At which share of O replaced by N does the distance to the site's neighbours of ZrSiO4 (I4_1/a) come to 1.7501 Å, within 0.0030 Å? We answer this with calculations using PET-OMat-S in UPET 0.3.1. Runs are possible only at 0, 3.12, 6.25 and 12.5 %, and the search therefore stays within this set.

We begin with a run at 0 %. It gives 1.6668 Å. The value from the first run is too low. That run used an extreme setting, so the search moves to the one side left open and tries 6.25 %. The result is 1.7437 Å. The direction is right and the step too small. We run next at 12.5 %, which yields 1.7502 Å. This is close enough to the target of 1.7501 Å, and the protocol ends after three runs. Interpolating between the runs, we place exactly 1.7501 Å at about 12.40 %.

All runs from this protocol appear below, in the order we carry them out.

```
share replaced (%)  mean distance to neighbours (Å)
0                                            1.6668
6.25                                         1.7437
12.5                                         1.7502
```